The search covers 11 crystals that contain mercury, looking for a volume per atom of 25.6 Å³ within 0.6 Å³. I calculated the volume per atom for one candidate at a time, with TPSS in VASP.

The table below gives the mean atomic mass of each candidate, which was known in advance.

| candidate | structure | mean atomic mass (u) |
|---|---|---|
| CuHg | CsCl type | 132.07 |
| CdHgSeS | P3m1 | 106.01 |
| HgPb4S5 | I-4m2 | 118.97 |
| KHgF3 | cubic perovskite | 59.34 |
| Mg2HgSeS2 | P3m1 | 65.38 |
| Mg3HgSe2S2 | P3m1 | 61.95 |
| Cd4HgS5 | I-4m2 | 81.05 |
| CsHgSe | Cmcm | 137.49 |
| Mg4ZnHgAs4 | P3m1 | 66.29 |
| CdHgTeSe | P3m1 | 129.89 |
| MgHgTeSe | R3m | 107.87 |

Among crystals that contain mercury, a higher mean atomic mass has mostly gone with a larger volume per atom in earlier results. I used that to guide the choice.

I started with Cd4HgS5, which gives 26.3 Å³. Too high, so the next choice is a crystal whose mean atomic mass is lower. That is Mg2HgSeS2, at 65.38 u, and it comes out at 25.4 Å³. This crystal is the answer, since its result is within the tolerance of the target.